For CdAu (R-3m), the share of Cd replaced by Zn is varied until the calculated lattice parameter c equals 12.99 Å within 0.05 Å. All runs use AM05 in SIESTA. Calculations are available only at the settings 0, 25, 50, 75 and 100 %.

The initial run is made at 50 % and gives 13.62 Å. The first result exceeds the target. To learn which way the value changes, a second run is made at 0 %, and it yields 13.96 Å. The change went the wrong way. A calculation on the other side, at 75 %, yields 13.32 Å. The last run came closer but fell short, so the setting is moved further, to 100 %. This gives 12.99 Å. This is close enough to the target of 12.99 Å, and the search stops.

All of the runs described so far are collected in the following table in the order in which they were made.

| share replaced (%) | c (Å) |
|---|---|
| 50 | 13.62 |
| 0 | 13.96 |
| 75 | 13.32 |
| 100 | 12.99 |